### Setting the maximum zone-centre phonon frequency without LO shift of Ni3Si (Cu3Au type) by varying the biaxial strain in the (111) plane

The maximum zone-centre phonon frequency without LO shift of Ni3Si (Cu3Au type) depends on the biaxial strain in the (111) plane. Runs with PBE in SIESTA are used to find where it comes to 334.7 cm⁻¹, within 1.0 cm⁻¹. Runs can only be done at 0, +1.2, +2.4 and +3.6 %. Nothing in between is available.

Starting at +3.6 %, the calculation returns 327.7 cm⁻¹.

Run 1 was at an end of the available range. The value was too low. The search continues on the one remaining side. Setting +2.4 % gives 334.2 cm⁻¹. The target of 334.7 cm⁻¹ is met within the tolerance, and the search finishes after two runs.